Finding the biaxial strain in the (001) plane that gives Ta3NbO10 (Cm) a chosen density

The question is at which biaxial strain in the (001) plane the density of Ta3NbO10 (Cm) reaches 6.810 g/cm³, within 0.020 g/cm³. Calculations with PET-OMat-S+D3(BJ) in UPET are used to answer it. Calculations are available only at -1.6, -0.8, 0, +0.8 and +1.6 %.

The first setting tried is -0.8 %. It gives 6.780 g/cm³.

So far the value is too low. The relevant fact is that stretching a crystal usually lowers its density. Accordingly, -1.6 % is tried next. Its result is 6.859 g/cm³.

A linear interpolation between the results for -1.6 % and -0.8 % reaches the target of 6.810 g/cm³ at about -1.10 %. That point lies between two available settings. Neither of them meets the tolerance. The closest result is 6.780 g/cm³, for -0.8 %.